Picking a crystal with a set maximum zone-centre phonon frequency without LO shift from crystals that contain antimony

The question is which of 10 crystals that contain antimony has a maximum zone-centre phonon frequency without LO shift of 695.0 cm⁻¹, within 20.0 cm⁻¹. To answer it, the maximum zone-centre phonon frequency without LO shift is calculated with PET-MAD-S 1.6 in UPET 0.3.1, one candidate after the other.

Earlier calculations give the mean nearest-neighbour distance for every candidate, as shown in the table.

| candidate | mean nearest-neighbour distance (Å) |
|---|---|
| Ge3Sb4 (P31c) | 2.6691 |
| Sc2Ga3Sb5 (Imm2) | 2.6993 |
| Ga4SbAsP2 (Cm) | 2.4088 |
| AlGa2Sb2As (C222_1) | 2.5422 |
| Ga2InSb3 (I-4m2) | 2.6958 |
| InSbS2O2 (Cmmm) | 2.1946 |
| AlSbAsN (R3m) | 2.1567 |
| Ca2AgSb (Heusler) | 3.2663 |
| Sb2TeS2 (I4/mmm) | 2.8578 |
| Ca3SbP (Pmm2) | 2.9194 |

For crystals that contain antimony, earlier results suggest that the mean nearest-neighbour distance and the maximum zone-centre phonon frequency without LO shift tend to move in opposite directions. Candidates with a larger mean nearest-neighbour distance are therefore expected to have a lower maximum zone-centre phonon frequency without LO shift. For Sc2Ga3Sb5, the first candidate, the calculated maximum zone-centre phonon frequency without LO shift is 246.3 cm⁻¹. To bring the value up, the search moves to a smaller mean nearest-neighbour distance. With 2.1567 Å, AlSbAsN is chosen, and it gives 698.4 cm⁻¹. With this result, the search has found its crystal after two runs.